The search covers 11 crystals of space group P-62m, with a volume per atom of 23.864 Å³, within 1.000 Å³, as the aim. One candidate at a time is calculated with r2SCAN in the unnamed code.

The table gives the known mean atomic mass of each candidate.

```
candidate,mean atomic mass (u)
Fe5Co,56.36
Zr6GeBi2,115.33
Rb5AgTe3,102.00
Lu5Sc3Te,126.37
K5AgTe3,76.24
PdPtSi,109.86
LaInAu,150.23
Zr3Al3Cu2Pd,65.35
LaInPd,120.05
Cs5AgTe3,128.36
Mg6Si2B,23.65
```

In crystals of space group P-62m, as earlier results show, the volume per atom mostly rises with the mean atomic mass, being larger where the mean atomic mass is higher, and the choice follows this.

For LaInAu, the first candidate, the volume per atom comes out as 25.439 Å³. Too high. Moving to a lower mean atomic mass, the next candidate is Lu5Sc3Te (126.37 u), which gives 27.002 Å³. For Lu5Sc3Te, the result departs from the target despite the rule of thumb. The mean atomic mass is evidently not the only factor, and the search proceeds. Since the result lies above the target, the next candidate should have a lower mean atomic mass. The choice is LaInPd (120.05 u), giving 24.177 Å³. The crystal sought is thus found, its value meeting the target of 23.864 Å³ within the tolerance.